### Search for the biaxial strain in the (0001) plane that gives NaLiBrCl (R3m) the wanted volume per atom

At which biaxial strain in the (0001) plane does the volume per atom of NaLiBrCl (R3m) reach 20.89 Å³, within 0.06 Å³? This was determined with PBE+D3 calculations in CP2K 2026.2. Runs are restricted to -1.5, 0, +1.5 and +3 %.

The first run, at 0 %, gives 21.28 Å³.
Given that stretching a crystal usually gives it more volume, and that the value so far is too high, the next setting is -1.5 %. It gives 20.88 Å³.
That is close enough to 20.89 Å³, and the search concludes after two runs.